**Search over strain along [1-100] under uniaxial stress for a wanted band gap of InSe (R3m)**

Here the strain along [1-100] under uniaxial stress is varied until the calculated band gap of InSe (R3m) lies within 0.009 eV of 1.014 eV. All runs use r2SCAN in GPAW 26.7.0. These calculations start from structures relaxed in a preceding step with HSE06+D3. Runs are possible only at the following settings: -3, -2, -1 and 0 %.

At 0 %, the starting point, the result is 0.903 eV. With the starting setting at the edge of what is available and its result below the target, the search can only proceed in one direction. It moves to −1 %, where the calculation returns 0.959 eV. A straight line through the last two runs reaches the target at about −2.0 %. The nearest available setting is −2 %, which gives 1.019 eV. The result is within the tolerance, so the workflow accepts it and stops the search.